This example searches 10 crystals that contain silver for a formation energy of -0.310 eV/atom, within 0.030 eV/atom. Using GPAW 26.7.0 with LDA, we calculate the candidates one by one.

The following table lists the candidates together with their mean atomic mass, which is already known.

```
candidate     structure  mean atomic mass (u)
NaAgSe           P4/nmm                 69.94
CdAg              Fd-3m                110.14
Li2AlAg         Heusler                 37.18
AgSe               C2/c                 93.42
Cu2Ag2PF           P4mm                 65.47
Ag2Se      antifluorite                 98.24
MgAg          CsCl type                 66.09
InAg              Fd-3m                111.34
Al2CuAgS4           I-4                 44.20
Li2AgBi           Pm-3m                 82.68
```

Since earlier results for crystals that contain silver show that a higher mean atomic mass mostly goes with a higher formation energy, we can use the mean atomic mass to guide the choice. The search starts with InAg, which gives 0.097 eV/atom. This is above the target. A lower mean atomic mass should help. Li2AgBi has a mean atomic mass of 82.68 u, and its result is -0.297 eV/atom. For Li2AgBi we obtain -0.297 eV/atom, which meets the target. In total the search needed two runs.